# Films with (11-20) faces: selection by surface energy

Among 11 films with (11-20) faces, we look for one with a surface energy of 1.317 J/m² ± 0.050 J/m². Candidates are calculated one by one with PBEsol in VASP 6.6.1.

Known mean nearest-neighbour distances of the candidates, from earlier calculations:

```
candidate	crystal structure	film	mean nearest-neighbour distance (Å)
AlGa2In2P5(11-20)	R3m	4.0 Å	2.333
In2BAs3(11-20)	P3m1	6.0 Å	2.304
WMoN(11-20)	R3m	4.3 Å	1.982
Ga2AsP(11-20)	R3m	5.9 Å	2.366
ScCu2IN2(11-20)	P-6m2	6.5 Å	2.058
KNbS2(11-20)	P6_3/mmc	3.4 Å	2.620
YAlO3(11-20)	R-3c	5.3 Å	1.912
Cd4Te2SeS(11-20)	R3m	4.4 Å	2.596
GaIn2Te2Se(11-20)	P3m1	4.2 Å	2.730
Cd2HgTe2Se(11-20)	P3m1	4.5 Å	2.661
HgSe(11-20)	wurtzite	6.5 Å	2.603
```

Guide: among films with (11-20) faces, earlier results link a larger mean nearest-neighbour distance with a lower surface energy in most cases.

AlGa2In2P5(11-20) is calculated first and gives 0.619 J/m². The value falls short of the target, so the choice moves to a smaller mean nearest-neighbour distance. ScCu2IN2(11-20) (2.058 Å) gives 0.587 J/m². Against the rule of thumb, the result for ScCu2IN2(11-20) lies further from the target. Mean nearest-neighbour distance alone does not decide the outcome, and the search goes on. To raise the result, the next crystal has a smaller mean nearest-neighbour distance: YAlO3(11-20), 1.912 Å, giving 1.333 J/m². That is the crystal we were looking for, found after three runs.